**Finding a crystal with a chosen Debye temperature among crystals that contain arsenic**

Problem: among 14 crystals that contain arsenic, find one with a Debye temperature within 8 K of 248 K. Method: PET-MAD-S 1.6, in UPET, calculating one candidate after another.

The following table gives the known mean atomic mass of each candidate.

```
candidate	structure	mean atomic mass (u)
Al2In2BiAs3	Pm	89.7
CdGeAs2	I-42d	83.7
In5SbAs3P	Cm	95.2
Al2AsP	P2_1/m	40.0
GaIn2As2P	P3m1	80.0
WAs2	Pa-3	111.2
AlAs	zinc blende	51.0
Al3Ga3AsP5	P3m1	43.3
Al5Ga3Sb4As4	Cm	70.7
CdSnAsP	I2_12_12_1	84.3
Al2GaSbAs2	P3m1	65.9
Al2Ga3As3N2	Imm2	51.6
YAs	rock salt	81.9
Al3Ga2As5	R3m	59.5
```

We can be guided by a trend seen before in crystals that contain arsenic: those with a higher mean atomic mass mostly have a lower Debye temperature. We start with Al2AsP. The calculation gives 425 K. Too high. We therefore choose YAs, whose mean atomic mass is higher (81.9 u), and find 350 K. This is too high, so we turn to a crystal with a higher mean atomic mass: In5SbAs3P, with 95.2 u. It gives 231 K. From a straight line through the last two results we estimate a mean atomic mass of 93.3 u. The nearest candidate left is Al2In2BiAs3, with 89.7 u, giving 248 K. This crystal meets the requirement, and we stop here after four runs.